Which pressure gives MnNi (CsCl type) a mean nearest-neighbour distance of 2.4284 Å, to within 0.0030 Å? PBEsol runs in VASP settle this. The accessible settings are limited to 0, 5, 10 and 15 GPa.

First run: 0 GPa, giving 2.4846 Å. The result so far is too high. As pressure usually brings the atoms closer together, the search moves to 5 GPa, which yields 2.4631 Å. A straight line through the last two runs reaches the target at about 13.1 GPa. The nearest available setting is 15 GPa, which gives 2.4268 Å. That is within the tolerance. The search stops here, after three runs.